At what biaxial strain in the (001) plane does the mean nearest-neighbour distance of Al2O3 (C2/m) reach 1.7824 Å, within 0.0007 Å? To be settled by SevenNet-0+D3(BJ) calculations in SevenNet. Only -3, -2, -1 and 0 % can be run, and nothing else is available.

At 0 % the result is 1.7929 Å. The result is too high, and stretching a crystal usually moves its atoms apart. Moved to −1 % accordingly, which gives 1.7872 Å. From a linear estimate the target lies at about −1.8 %. The run at −2 %, as near as is available, gives 1.7822 Å. Inside the tolerance, so search finished. Total: three runs.